**ZrHfO4 (P-4m2): finding the biaxial strain in the (001) plane that gives a chosen effective electron mass**

Which biaxial strain in the (001) plane brings the effective electron mass of ZrHfO4 (P-4m2) to 0.86 mₑ, within 0.01 mₑ? Calculations with r2SCAN, carried out in VASP 6.6.1, settle this. The settings open to calculation are -1.2, 0, +1.2 and +2.4 %.

The first run, at 0 %, gives 0.90 mₑ.

The first result is too high. A second run at +1.2 % is needed to see the trend, and it gives 0.87 mₑ.

With this result the target is met within the tolerance. In total the search took two runs.